Which of 12 crystals that contain niobium has a formation energy of 0.417 eV/atom, to within 0.100 eV/atom? To answer this, the formation energy is calculated with LAK in VASP 6.6.1 for one candidate at a time.

Known values of the mean atomic mass for all candidates are collected in the table below.

| candidate | structure | mean atomic mass (u) |
|---|---|---|
| NbRuMo2 | F-43m | 96.47 |
| KSrZrNbO6 | F-43m | 40.68 |
| ZrNb3Si4 | Pm | 60.29 |
| K2TaNbO6 | Amm2 | 44.80 |
| NbBi | I4_1md | 150.94 |
| NbVBi2O8 | I-4m2 | 57.48 |
| NbSiC2 | P3m1 | 36.25 |
| NbAl | WC type | 59.94 |
| TaNbAs4 | P2/c | 95.59 |
| NbGe2 | P6_222 | 79.39 |
| NbAl10W | P312 | 45.55 |
| NbVN2 | Pmm2 | 42.97 |

In earlier results for crystals that contain niobium, the mean atomic mass and the formation energy mostly rise together, those with a higher mean atomic mass having a higher formation energy. This serves as a guide to the choice.

The search begins with NbSiC2, whose formation energy is calculated to be -0.082 eV/atom. Being too low, this value points to a crystal with a higher mean atomic mass. K2TaNbO6, with 44.80 u, is calculated next and gives -2.966 eV/atom. For K2TaNbO6, the value departs from the target rather than approaching it. This shows that the mean atomic mass is not all that matters, and further candidates are considered. To raise the result, the search moves to a higher mean atomic mass, selecting NbBi (150.94 u). The value obtained is 0.396 eV/atom. The result matches the target of 0.417 eV/atom, so this crystal is the one sought.